The question was which of 13 crystals that contain hafnium had a Debye temperature of 257.03 K, within 9.00 K. We calculated the Debye temperature one candidate at a time, with PET-OMat-S+D3(BJ) in UPET 0.3.1. Each candidate had a volume per atom from previous calculations. These values are listed below.

<table>
<tr><th>candidate</th><th>volume per atom (Å³)</th></tr>
<tr><td>Hf3Si3N8 (R3)</td><td>11.562</td></tr>
<tr><td>Hf5GeN8 (R-3m)</td><td>12.668</td></tr>
<tr><td>HfPtSi (half-Heusler)</td><td>18.357</td></tr>
<tr><td>Hf3VO8 (Cm)</td><td>13.892</td></tr>
<tr><td>Hf2CN4 (P-3m1)</td><td>12.187</td></tr>
<tr><td>Hf3Si3As8 (C2)</td><td>21.676</td></tr>
<tr><td>ZrHf3Si4S4 (I4mm)</td><td>16.258</td></tr>
<tr><td>HfPtGe (half-Heusler)</td><td>19.114</td></tr>
<tr><td>Hf2AgIrSn2 (R3m)</td><td>21.430</td></tr>
<tr><td>ZrHfSi2S2 (Imma)</td><td>16.351</td></tr>
<tr><td>HfNiSi (half-Heusler)</td><td>15.552</td></tr>
<tr><td>Hf2InPt2Sb (I-42d)</td><td>20.979</td></tr>
<tr><td>Hf5GeN8 (Pm)</td><td>15.181</td></tr>
</table>

The choice followed earlier results for crystals that contain hafnium. In these, the Debye temperature was mostly lower where the volume per atom was larger. The first candidate was ZrHfSi2S2. Its Debye temperature came out as 509.58 K. This was too high. We picked Hf3Si3As8, with a larger volume per atom of 21.676 Å³. The result was 251.32 K. This crystal met the target of 257.03 K. The search ended.